**Locating a crystal with a given entropy at 298 K among crystals that contain ruthenium**

Here, 11 crystals that contain ruthenium are candidates. One of them should have an entropy at 298 K of 38 J/(K·mol of atoms), within 1 J/(K·mol of atoms). The candidates are calculated one by one with PET-OMAD-S, using UPET. The volume per atom of each candidate is known from earlier calculations. The values are listed below.

```json
[
  {"candidate": "HfPdRuSi2", "structure": "I-4m2", "volume per atom (Å³)": 15.1},
  {"candidate": "TiRu4Si3", "structure": "Im-3m", "volume per atom (Å³)": 12.6},
  {"candidate": "Ga2IrRu", "structure": "Heusler", "volume per atom (Å³)": 13.5},
  {"candidate": "ZrRuSb", "structure": "half-Heusler", "volume per atom (Å³)": 20.5},
  {"candidate": "NbRuSb", "structure": "half-Heusler", "volume per atom (Å³)": 19.1},
  {"candidate": "TaRuN", "structure": "P4/nmm", "volume per atom (Å³)": 11.8},
  {"candidate": "AlRu", "structure": "P2_13", "volume per atom (Å³)": 13.7},
  {"candidate": "Ti2RuMo", "structure": "P4/mmm", "volume per atom (Å³)": 14.7},
  {"candidate": "In2Ru", "structure": "Fddd", "volume per atom (Å³)": 18.0},
  {"candidate": "LaRu2As2", "structure": "I4/mmm", "volume per atom (Å³)": 18.3},
  {"candidate": "Ba2RuH6", "structure": "Fm-3m", "volume per atom (Å³)": 14.0}
]
```

For crystals that contain ruthenium, earlier results indicate that volume per atom and entropy at 298 K mostly rise together. The candidates are chosen with this in mind.

First, HfPdRuSi2 is calculated. The result is 29 J/(K·mol of atoms). The value is too low. The next candidate, NbRuSb, has a larger volume per atom (19.1 Å³). For it, 32 J/(K·mol of atoms) is obtained. Too low a value is found. Next comes ZrRuSb, whose volume per atom is larger, at 20.5 Å³. The result is 38 J/(K·mol of atoms). This crystal is accordingly the one looked for, and no further crystals are examined.